# Screening films with (100) faces by electron affinity

I look among 11 films with (100) faces for one with an electron affinity of 3.72 eV within 0.08 eV, calculating each candidate in turn with AM05 in SIESTA 5.4.2. I used structures that had been relaxed beforehand with PBE. Earlier calculations provide the band gap for each candidate, as follows.

| candidate | crystal structure | film | band gap (eV) |
|---|---|---|---|
| MgO(100) | P4_2/mnm | 11.1 Å | 2.97 |
| MgZnO2(100) | C2/m | 6.4 Å | 2.28 |
| ZrO2(100) | Pca2_1 | 10.6 Å | 3.69 |
| CdHg4Se5(100) | I-4m2 | 8.9 Å | 0.91 |
| ZnSiO3(100) | C2/m | 17.8 Å | 1.34 |
| In5AsN4(100) | Imm2 | 3.7 Å | 1.37 |
| Pb5SeS4(100) | Immm | 8.6 Å | 1.25 |
| LiBeAs(100) | P4/nmm | 5.6 Å | 0.49 |
| BaZrS3(100) | Pnma | 10.8 Å | 0.89 |
| Mg5TeSe3S(100) | Imm2 | 4.3 Å | 2.80 |
| CsVAs2Te7(100) | C2 | 5.3 Å | 0.28 |

My choice was guided by earlier results for films with (100) faces. In these, a larger band gap mostly comes with a smaller electron affinity. Starting with BaZrS3(100), I obtain an electron affinity of 4.70 eV. That is too high, so I take a crystal with a larger band gap next: MgZnO2(100), with 2.28 eV. It gives 2.68 eV. The last two results, joined by a straight line, suggest a band gap of about 1.56 eV. I take In5AsN4(100) (1.37 eV) as the nearest candidate left and get 3.71 eV. This crystal meets the target of 3.72 eV, which ends the search.